The question is which of 13 crystals that contain silicon has a band gap of 5.252 eV, within 0.200 eV. The band gap is calculated for one candidate at a time with mBEEF in VASP 6.6.1.

The mean atomic mass is already known for each candidate and is listed in the following table.

```
candidate	mean atomic mass (u)
TiNbSi (P-62m)	56
Zr2WSi2 (P4/mbm)	84
SiO2 (P3_221)	20
Si7Sn (R3m)	39
HfTi2NiSi4 (Pm)	56
Zr2TaSi2 (P4/mbm)	84
Hf2SiGeO8 (I-4m2)	49
CaSiAsP (I2_12_12_1)	44
Nb5Si3 (P6_3/mcm)	69
HfSiO4 (F-43m)	45
TiSiO4 (F-43m)	23
Zn2Si2As3P (C2)	55
ZrSiO4 (F-43m)	31
```

Among crystals that contain silicon, earlier results indicate that a higher mean atomic mass mostly goes with a smaller band gap. The search uses this as a guide. The first calculation concerns Nb5Si3. Its band gap comes out at 0.000 eV. As the value is too low, a candidate with a lower mean atomic mass is selected, namely ZrSiO4, with 31 u. Its result is 5.159 eV. The result matches the target of 5.252 eV within the tolerance, so this crystal is the one sought, found after two runs.